Runs with HSE06@PBE in GPAW 26.7.0 are used to find the share of Ge replaced by Sn at which the band gap of GeSb2Te4 (single layer) equals 1.077 eV within 0.010 eV. Each crystal structure had been relaxed with PBE beforehand. Calculations are available only at the following settings: 0, 33.3, 66.7 and 100 %.

A first calculation at 100 % yields 0.846 eV.

The opening run took the outermost setting and fell short of the target. This leaves a single direction open. Moving to 66.7 % gives 0.944 eV.

A straight line through the last two runs reaches the target at about 22 %. The nearest available setting is 33.3 %, which gives 1.040 eV.

The direction was right, the step too small. A run at 0 %, further on, gives 1.098 eV.

No available setting reaches the tolerance. The results for 0 % and 33.3 %, which are neighbours, lie on either side of the target of 1.077 eV. Choosing the closer one gives 0 % with 1.098 eV. On a straight line between them the target lies at about 12 %.